At what pressure does MgV2O6 (C2/m) reach a refractive index of 2.378, to within 0.008? Calculations with PBEsol in VASP can settle this. The choice is limited to 0, 2, 4 and 8 GPa, so any answer has to be one of those.

The first run, at 2 GPa, gives 2.364. Too low, but a single run doesn't show the trend. A second run at 4 GPa gives 2.383. The result is within the tolerance around the target, which ends the search after two runs. Between the runs, 2.378 itself would be hit at around 3.47 GPa.